### A crystal with a set effective electron mass among crystals of two elements

12 crystals of two elements are candidates. Target effective electron mass: 0.442 mₑ, within 0.020 mₑ. Each is calculated in turn with PW91 in FLEUR MaX-R8.1. Relaxation of the structures was done earlier, with PBE. Earlier calculations give the band gap of each candidate:

```
candidate	structure	band gap (eV)
AlH3	R-3c	2.15
ZnTe	wurtzite	1.06
GaN	wurtzite	1.72
Li3Bi	P6_3/mmc	0.46
MgTe	wurtzite	2.36
BaO	rock salt	2.14
CaF2	fluorite	7.17
MgH2	rutile	3.75
MgF2	rutile	6.86
SnC	wurtzite	0.78
CdF2	rutile	2.91
SrO	rock salt	3.33
```

For crystals of two elements, earlier results link a larger band gap mostly to a larger effective electron mass, which guides the next choice. Run 1 is CaF2, with effective electron mass at 0.553 mₑ. This is too high, so a crystal with a smaller band gap is taken next: MgF2, whose band gap is 6.86 eV. It gives 0.531 mₑ. The result is too high, so SrO follows, its band gap smaller at 3.33 eV. Result 0.526 mₑ. To bring the result down, MgTe was tried, having a smaller band gap of 2.36 eV. It gives 0.172 mₑ. The last two results, joined by a straight line, reach the target at a band gap of approximately 3.10 eV. The next candidate is therefore CdF2 (2.91 eV), giving 0.435 mₑ. It is within tolerance, so this is the crystal sought.